The task is to find the biaxial strain in the (0001) plane at which Ba2BiSbO6 (R-3) has a mean nearest-neighbour distance of 2.175 Å, to within 0.001 Å. The calculations use PBEsol in VASP. The runs were limited to -1, -0.5, 0, +0.5 and +1 %, and any answer has to be chosen from among these settings.

The search starts at 0 %, and the value there is 2.179 Å. The value so far is too high. Since stretching a crystal usually moves its atoms apart, the next setting to try is -1 %, which gives 2.171 Å. Drawing a straight line through the last two points gives about -0.50 % for the target. The nearest setting we can use is -0.5 %. It gives 2.175 Å. That result is close enough to the target of 2.175 Å, and no further runs are needed.